### NiPtTe2 (R3m): finding the biaxial strain in the (0001) plane that gives a chosen density

At what biaxial strain in the (0001) plane does the density of NiPtTe2 (R3m) reach 10.197 g/cm³, within 0.005 g/cm³? Calculations with PBE+D3(BJ) in GPAW answer this question. The settings open to calculation are -0.5, 0, +0.5 and +1 %.

The search starts at 0 %, where the value is 10.269 g/cm³.

The value so far is too high. It is known that stretching a crystal usually lowers its density. The next setting is therefore +0.5 %, on the side this points to. It gives 10.232 g/cm³.

The last two runs define a straight line. It meets the target at roughly +0.97 %, so the next run is at +1 %. The value is 10.195 g/cm³.

The tolerance is satisfied. The search therefore ends.

For reference, the next table records every run in this section. The rows follow the order in which the runs were made.

| strain (%) | density (g/cm³) |
|---|---|
| 0 | 10.269 |
| 0.5 | 10.232 |
| 1 | 10.195 |